### Search over biaxial strain in the (100) plane for a target density of Al5In2 (C2/m)

The target is a density of 4.509 g/cm³ for Al5In2 (C2/m), with a tolerance of 0.005 g/cm³. The setting varied is biaxial strain in the (100) plane, and each point is calculated with PET-OMAD-S in UPET. No settings other than -1, -0.5, 0, +0.5 and +1 % can be run.

A first calculation at 0 % returns 4.486 g/cm³. Because stretching a crystal usually lowers its density, a value that is too low points to -0.5 % as the next setting. That run gives 4.508 g/cm³. With the result this close to 4.509 g/cm³, within the tolerance, no further runs are needed. The search took two runs.